At what pressure does Sr2TiSnO6 (Fm-3m) reach a minimum direct gap of 3.28 eV, to within 0.02 eV? Calculations with PBEsol in VASP answer this. Only the settings 0, 5, 10 and 15 GPa are available for runs.

We start at 15 GPa, which gives 3.47 eV. With the first run at the end of the available range and its result too high, the search can only move one way. Next is 10 GPa, which gives 3.38 eV. Drawing a straight line through the last two results puts the target at roughly 4.4 GPa. We therefore run at 5 GPa, the closest setting available, and get 3.28 eV. That is close enough to the target of 3.28 eV, and the search stops after three runs.